# Searching films with (101) faces for a wanted value of surface energy

We searched among 9 films with (101) faces for one with a surface energy of 0.29 J/m², within 0.03 J/m², calculating the surface energy of one candidate at a time with SevenNet-l3i5 in SevenNet.

Before the search, we gathered the mean nearest-neighbour distance of each candidate from earlier calculations:

```json
[
  {"candidate": "Ca3Cu2Cl2O4(101)", "crystal structure": "I4/mmm", "film": "11.4 Å", "mean nearest-neighbour distance (Å)": 2.2325},
  {"candidate": "In2Ni(101)", "crystal structure": "I4/mcm", "film": "6.3 Å", "mean nearest-neighbour distance (Å)": 2.6142},
  {"candidate": "Sc2Co(101)", "crystal structure": "I4/mcm", "film": "10.5 Å", "mean nearest-neighbour distance (Å)": 2.5434},
  {"candidate": "CuBi2(101)", "crystal structure": "I4/mcm", "film": "11.0 Å", "mean nearest-neighbour distance (Å)": 2.7369},
  {"candidate": "RhPb2(101)", "crystal structure": "I4/mcm", "film": "6.7 Å", "mean nearest-neighbour distance (Å)": 2.7517},
  {"candidate": "CaFe2As2(101)", "crystal structure": "I4/mmm", "film": "11.0 Å", "mean nearest-neighbour distance (Å)": 2.4465},
  {"candidate": "NiRuSi4(101)", "crystal structure": "P4/mmm", "film": "9.6 Å", "mean nearest-neighbour distance (Å)": 2.3415},
  {"candidate": "NaBi(101)", "crystal structure": "P4/mmm", "film": "8.5 Å", "mean nearest-neighbour distance (Å)": 3.3213},
  {"candidate": "MgTaNbO6(101)", "crystal structure": "P-42_1m", "film": "8.4 Å", "mean nearest-neighbour distance (Å)": 1.9223}
]
```

The choice was guided by earlier results for films with (101) faces: among them, a larger mean nearest-neighbour distance mostly came with a lower surface energy.

A first run was made for In2Ni(101), giving 0.57 J/m².

The last value exceeded the target, so RhPb2(101), with its larger mean nearest-neighbour distance of 2.7517 Å, was calculated next, giving 0.50 J/m².

Drawing a straight line through the last two results, we estimated that the target lay at a mean nearest-neighbour distance of about 3.1642 Å. The closest remaining candidate was NaBi(101) (3.3213 Å), which gave 0.27 J/m².

The value was close enough to 0.29 J/m², and the search stopped with this crystal.